Of 12 crystals that contain germanium, one with a maximum zone-centre phonon frequency without LO shift of 305 cm⁻¹, within 30 cm⁻¹, is sought. Each candidate is calculated in turn with SevenNet-0 in SevenNet. Mean nearest-neighbour distance of the candidates, from earlier calculations:

| candidate | structure | mean nearest-neighbour distance (Å) |
|---|---|---|
| Ta2Si3Ge | C2 | 2.614 |
| Pt2SiGe | Pmn2_1 | 2.464 |
| Co2Ni2Si3Ge | Pm | 2.314 |
| Hf2GeN4 | R3m | 2.017 |
| Ge6TeSe5 | Cm | 2.662 |
| Co3W3Si2Ge | P-62m | 2.385 |
| ZrTiGe2O6 | Fm-3m | 2.131 |
| Si7Ge3 | Cm | 2.382 |
| ZrHfGe2O8 | C2/m | 1.942 |
| ZrNiGe2 | Pmn2_1 | 2.497 |
| Si3Ge3Sn2 | Pm | 2.485 |
| In2SiGeO7 | Cm | 1.772 |

The choice is guided by earlier results for crystals that contain germanium, in which those with a larger mean nearest-neighbour distance mostly have a lower maximum zone-centre phonon frequency without LO shift.

For Ge6TeSe5, the first candidate, the maximum zone-centre phonon frequency without LO shift is 179 cm⁻¹.

The result falls short of the target. Next: ZrNiGe2, whose mean nearest-neighbour distance is smaller (2.497 Å). Result: 281 cm⁻¹.

The result matches the target 305 cm⁻¹, so this is the crystal looked for. The search stops after two runs.